**Searching crystals of space group R3m for a target effective hole mass**

The task is to find a crystal with an effective hole mass of 0.569 mₑ, within 0.020 mₑ, among 13 crystals of space group R3m. Calculations run one by one with PBE in VASP 6.6.1.

Earlier calculations give the minimum direct gap for every candidate. These values are listed here.

| candidate | minimum direct gap (eV) |
|---|---|
| Mg5Se2S3 | 2.675 |
| MgZn3O4 | 1.029 |
| TaAu3Se3S | 0.916 |
| Mg3Cd4Te6Se | 0.724 |
| Al2SbAs | 0.361 |
| BaSrTi2O6 | 2.354 |
| YSc3GaN5 | 1.252 |
| MgCd3SeS3 | 0.970 |
| BaPbSeS | 1.689 |
| MgZn2Cd2O5 | 0.296 |
| Al4InAs2P3 | 1.672 |
| Hg2Pb2SeS3 | 0.753 |
| ScZn3GaO6 | 1.149 |

Earlier results for crystals of space group R3m show a trend. Those with a larger minimum direct gap mostly have a larger effective hole mass. This guides the choice of the next candidate.

The search starts with MgZn2Cd2O5, which gives 0.320 mₑ. The result is below the target. TaAu3Se3S has a larger minimum direct gap (0.916 eV) and is tried next. It gives 0.464 mₑ. Linear estimate from the last two results: minimum direct gap of about 1.368 eV. Nearest remaining candidate: YSc3GaN5, 1.252 eV. Result: 0.574 mₑ. This crystal fits. The search is complete after three runs.